### A survey of crystals that contain lead for a chosen band gap

The aim is to identify one of 12 crystals that contain lead with a band gap of 1.01 eV, accurate to 0.10 eV, and PBE calculations in FLEUR MaX-R8.1 are carried out candidate by candidate. All crystals were first relaxed at the PBEsol level, and these structures were then used throughout. The table below gives the mean atomic mass of each candidate, which is known beforehand.

```json
[
  {"candidate": "Sr2ZrPbO6 (Fm-3m)", "mean atomic mass (u)": 57},
  {"candidate": "Mn3Fe3Pb2 (P-6m2)", "mean atomic mass (u)": 93},
  {"candidate": "PbO2 (Pbcn)", "mean atomic mass (u)": 80},
  {"candidate": "La3PbC (Pm-3m)", "mean atomic mass (u)": 127},
  {"candidate": "SnPb2C3 (Imm2)", "mean atomic mass (u)": 95},
  {"candidate": "CdPbTe2 (R-3m)", "mean atomic mass (u)": 144},
  {"candidate": "ScNbPb2O6 (Fm-3m)", "mean atomic mass (u)": 65},
  {"candidate": "CaTi2PbO6 (I-42m)", "mean atomic mass (u)": 44},
  {"candidate": "ZrPbSeO2 (P4/mmm)", "mean atomic mass (u)": 82},
  {"candidate": "Ba2HfPbO6 (Fm-3m)", "mean atomic mass (u)": 76},
  {"candidate": "HfSnPb2O6 (P4/mmm)", "mean atomic mass (u)": 81},
  {"candidate": "Cs2Pb2BrCl5 (Cmmm)", "mean atomic mass (u)": 94}
]
```

Earlier results for crystals that contain lead point to a common trend: where the mean atomic mass is higher, the band gap is mostly smaller. This relation guided the choice of candidates.

CdPbTe2 is taken as the first candidate and yields 0.00 eV. As the result falls short of the target, the search turns to a crystal with a lower mean atomic mass, namely La3PbC (127 u), and obtains 0.00 eV. Because the last value is too low, SnPb2C3 is chosen next for its lower mean atomic mass of 95 u, yielding 0.00 eV. Too low a result leads next to ScNbPb2O6, whose mean atomic mass of 65 u is lower, and the calculation gives 2.63 eV. Drawing a straight line through the two most recent results places the target at a mean atomic mass of roughly 83 u, which leads to ZrPbSeO2 (82 u) and a result of 0.99 eV. As this result meets the target within the tolerance, this crystal is the one being looked for, and the search was complete after five runs.